Screening of crystals of space group P2/m for a chosen value of the mean nearest-neighbour distance

This search targets a mean nearest-neighbour distance of 1.8855 Å (within 0.0300 Å) among 9 crystals of space group P2/m. I calculate candidates one by one with PBEsol in Quantum ESPRESSO 7.5. The mean atomic mass is already known for every candidate and is listed below.

\begin{tabular}{lr}
\hline
candidate & mean atomic mass (u) \\
\hline
MnCr3Te4 & 90.2 \\
PtSnS4 & 73.7 \\
PtSnSe4 & 104.9 \\
RbNaBi2F8 & 56.5 \\
PtSnTe4 & 137.4 \\
AlGaCu2O4 & 36.0 \\
PtSnO4 & 63.0 \\
HfNb7N8 & 58.8 \\
YGa5N6 & 43.5 \\
\hline
\end{tabular}

For crystals of space group P2/m, earlier results indicate that the mean nearest-neighbour distance is mostly larger where the mean atomic mass is higher. This guides my choice.

1. For the first candidate, PtSnO4, the calculation gives 2.0056 Å.
2. Since the value is too high, the next candidate should have a lower mean atomic mass. I take RbNaBi2F8 (56.5 u), which yields 2.3580 Å.
3. The result for RbNaBi2F8 moved away from the target, against the rule of thumb, so the mean atomic mass is not all that matters. With the result above the target, I move to AlGaCu2O4, whose mean atomic mass of 36.0 u is lower. The calculation gives 1.8720 Å.

This crystal is the one sought, as its value is close enough to 1.8855 Å to meet the tolerance.